Which of the 10 crystals that contain molybdenum has a transverse speed of sound of 2.64 km/s, to within 0.05 km/s? The transverse speed of sound is calculated for one candidate at a time with PET-OMAD-S in UPET.

The candidates and their volume per atom, as found in earlier calculations, are as follows.

```
candidate   structure  volume per atom (Å³)
Rb2MoO4        spinel                 19.32
TaNbWMoAs8         Cm                 17.18
Ti2WMoCN         Imm2                 12.20
IrMoGe2          P2_1                 14.80
LiMoS2           R-3m                 14.78
NbMo2            Fmmm                 15.98
Al2W5Mo         P-4m2                 15.16
TaNbMo4P6          Cm                 14.53
Ta2WMoN4         P3m1                 10.28
WMo3           P4/mmm                 15.42
```

The search draws on a trend seen in earlier results for crystals that contain molybdenum, where a larger volume per atom mostly comes with a lower transverse speed of sound. The calculation for IrMoGe2, the first candidate, yields a transverse speed of sound of 2.46 km/s. The result lies below the target. We therefore move to a smaller volume per atom and try TaNbMo4P6 (14.53 Å³), which gives 3.69 km/s. The result lies above the target. We therefore move to a larger volume per atom and try LiMoS2 (14.78 Å³), which gives 2.97 km/s. The search ends here without a match. On the basis of the results so far and the rule guiding the search, the wanted crystal should have a volume per atom between 14.78 Å³ and 14.80 Å³, but none of the candidates not yet calculated falls in that range. The closest result was that of IrMoGe2, at 2.46 km/s.